Search among crystals that contain selenium for a target effective electron mass

Which of 9 crystals that contain selenium has an effective electron mass of 1.444 mₑ, within 0.020 mₑ? Candidates are calculated one by one, using mBJ in VASP 6.6.1. All structures were first relaxed at the r2SCAN+D3(BJ) level. Values of band gap from earlier calculations are available for all candidates and are given here.

```
candidate,structure,band gap (eV)
Se2C,Pnma,2.4
Th2Se3S3,Pm,2.2
In2Se2S,P-3m1,1.0
Al4Se3S,P3m1,2.0
In8Te2Se3S3,Cm,1.3
Al8Te2Se3S3,Cm,1.9
InSbSe3,R3m,0.9
Hg2SeS,P2_1/m,1.9
ThSe3,P2_1/m,1.8
```

Earlier results for crystals that contain selenium show that those with a larger band gap mostly have a larger effective electron mass. This guides the choice of candidates. The first calculation, for Th2Se3S3, yields 0.677 mₑ. The value falls short of the target. We therefore moved to Se2C, whose band gap is larger at 2.4 eV, and obtained 1.432 mₑ. This crystal fits the target, and the search stops here.